**Co4SiGe3 (R3): the biaxial strain in the (0001) plane at which a target density is reached**

The density of Co4SiGe3 (R3) is to be brought to 8.177 g/cm³, within 0.020 g/cm³, by choice of the biaxial strain in the (0001) plane. Runs at several settings are calculated with PET-OMat-S in UPET 0.3.1. No settings other than 0, +1, +2 and +3 % are accessible for the runs.

At 0 %, a value of 8.283 g/cm³ is found in the first run.

Because stretching a crystal usually lowers its density, a value that is too high indicates on which side the next setting should lie. The setting +2 % was taken and yielded 8.059 g/cm³.

About +0.9 % is obtained as a linear estimate from the last two runs. +1 % is the nearest setting available, and 8.172 g/cm³ is found there.

With this, the target of 8.177 g/cm³ is met within the tolerance, and the search is ended.

For reference, all runs are collected below in the order in which they were made.

| strain (%) | density (g/cm³) |
|---|---|
| 0 | 8.283 |
| 2 | 8.059 |
| 1 | 8.172 |